Among 10 crystals that contain barium, I wanted one with a band gap of 1.65 eV, to within 0.10 eV. The band gap was calculated with r2SCAN in GPAW 26.7.0 for one candidate at a time. Known mean atomic mass of the candidates:

| candidate | mean atomic mass (u) |
|---|---|
| Ba3Mn2O8 (R-3m) | 49.99 |
| BaPtSi (P2_13) | 120.17 |
| BaLaCuBO5 (P4bm) | 47.84 |
| Ba2LaAu3O7 (Pmmm) | 85.88 |
| BaAg2GeSe3S (Cm) | 86.83 |
| BaIrO3 (cubic perovskite) | 75.51 |
| BaSn5 (P6/mmm) | 121.81 |
| BaSrScNbO6 (R3) | 45.88 |
| Ba4PdO6 (R-3c) | 68.34 |
| BaSr2Hf4PbO12 (I4/mmm) | 71.29 |

In earlier results for crystals that contain barium, the band gap is mostly smaller when the mean atomic mass is higher. This trend guides the choice.

I began with BaSrScNbO6 and got 3.38 eV.

Above the target, so I went to a higher mean atomic mass. BaIrO3 (75.51 u) gives 0.00 eV.

By a straight line through the two latest results, the target lies near a mean atomic mass of 61.05 u. So next is Ba4PdO6, at 68.34 u: 1.64 eV.

That matches the target of 1.65 eV within the tolerance, so this crystal is the one, found after three runs.